The goal is a strain normal to the plane of 2.453 % for CaCO3 (Pnma), give or take 0.300 %. The question is what biaxial strain in the (001) plane gets there. We use r2SCAN calculations in VASP to find out. Runs were possible at a fixed set of settings only. These were -1.6, -0.8, +0.8 and +1.6 %.

We start at +1.6 %. The result is -2.511 %. It is known that a crystal that is stretched in a plane usually gets thinner across it. With the value too low, the search turns to -0.8 %. The result there is 1.273 %. Fitting a straight line to the last two runs gives about -1.55 %. So the next run is at -1.6 %. It gives 2.533 %. This is close enough. At -1.6 %, the value is 2.533 %. The search took three runs.